The aim is to find the share of Ba replaced by Sr giving Ba3Sc2S6 (I4/mmm) a mean nearest-neighbour distance of 2.5931 Å, accurate to 0.0060 Å. Each run is a PET-MAD-S 1.6 calculation in UPET 0.3.1. The set of possible runs is fixed: 0, 33.3, 66.7 and 100 %.

We start at 100 %, which gives 2.5798 Å. With the first run at the end of the available range and its result too low, the search can only move one way. Next is 33.3 %, which gives 2.6208 Å. From a straight line through the last two runs, the target should lie near 78 %. A run at 66.7 %, the nearest setting on offer, gives 2.6081 Å. Between the neighbouring settings 66.7 % and 100 % the result crosses 2.5931 Å, but neither run is within the tolerance, so no available setting will do. The closest result is 2.5798 Å, from 100 %. A linear estimate places the target at about 84 %.

The table below lists every run described above, in the order they were carried out.

| share replaced (%) | mean nearest-neighbour distance (Å) |
|---|---|
| 100 | 2.5798 |
| 33.3 | 2.6208 |
| 66.7 | 2.6081 |